### Which of the crystals of three elements has the wanted bulk modulus

We seek, among 12 crystals of three elements, a crystal whose bulk modulus is 167.72 GPa, to within 7.00 GPa. Candidates are calculated one after another with SevenNet-0 in SevenNet. For each candidate, the mean nearest-neighbour distance is already known from previous calculations. The table below shows these values.

| candidate | structure | mean nearest-neighbour distance (Å) |
|---|---|---|
| Hg4TeSe3 | P3m1 | 2.729 |
| Zr10Al3Sn3 | P-62m | 2.866 |
| PtRuO4 | Cmmm | 1.979 |
| HfVB2 | P4/mmm | 2.306 |
| Sc5InN6 | C2/m | 2.246 |
| NiCu2Ag | P4mm | 2.536 |
| CoNi4Si10 | R-3m | 2.329 |
| Co10NiPd5 | Pm | 2.482 |
| In4As3P | P3m1 | 2.632 |
| Si2Sn2Pb | R3m | 2.644 |
| AlInO3 | Cc | 1.838 |
| NiCu2Ag | Cm | 2.528 |

Among crystals of three elements, a larger mean nearest-neighbour distance has in earlier results mostly gone together with a lower bulk modulus. The search draws on this tendency. We begin with HfVB2, which gives 207.21 GPa. The result exceeds the target. We therefore turn to NiCu2Ag (Cm), whose mean nearest-neighbour distance of 2.528 Å is larger. Its value is 134.00 GPa. The straight line through the previous two results points to a mean nearest-neighbour distance of about 2.426 Å. The nearest candidate left is Co10NiPd5, whose mean nearest-neighbour distance is 2.482 Å. The result is 167.93 GPa. The result falls within the tolerance around the target. This crystal is therefore the one looked for, found after three runs.